Target: a minimum direct gap of 4.62 eV for KI (CsCl type), to within 0.01 eV. Variable: biaxial strain in the (110) plane. Calculations: HSE06@PBE, GPAW. Lattice parameters and atomic positions come from an earlier relaxation with PBEsol. Calculations are available only at 0, +0.8, +1.6 and +2.4 %.

The search begins at 0 % with a result of 4.75 eV. Run 1 was placed at a boundary setting and returned a value above the target. All remaining candidates lie on one side of it. The next run, at +1.6 %, returned 4.62 eV. This meets the target within the tolerance. No further runs were made.